The following runs, performed with PBE in the unnamed code, seek the isotropic strain that brings the pressure of KBr (rock salt) to -0.50 GPa, with a tolerance of 0.07 GPa. Calculations are available only at the following settings: -3, -2.5, -1.5, -1, -0.5, +0.5, +1, +1.5, +2.5 and +3 %.

Starting at -0.5 %, the value obtained is 0.21 GPa. So far the result is too high. It is known that compressing the lattice raises the pressure. The search therefore moves to +1 %, which yields -0.37 GPa.

A straight line through the last two runs reaches the target at about +1.34 %. The nearest available setting is +1.5 %, which gives -0.54 GPa. With this result inside the tolerance, the search is complete after three runs.